At which share of Cd replaced by Zn does the volume per atom of CdTe (zinc blende) come to 32.47 Å³, within 0.30 Å³? This was determined from Stillinger-Weber calculations in LAMMPS. Within this study, runs can be made at 0, 25, 50, 75 and 100 % and at no other setting.

We started at 75 %, which gives 29.68 Å³. The value falls short of the target, and with a single run the direction is unknown. At 25 %, a second calculation gives 32.52 Å³. Since this result is within the tolerance, no further runs were needed. In total, the search took two runs. By interpolation between the calculated points, 32.47 Å³ is attained at about 25.9 %.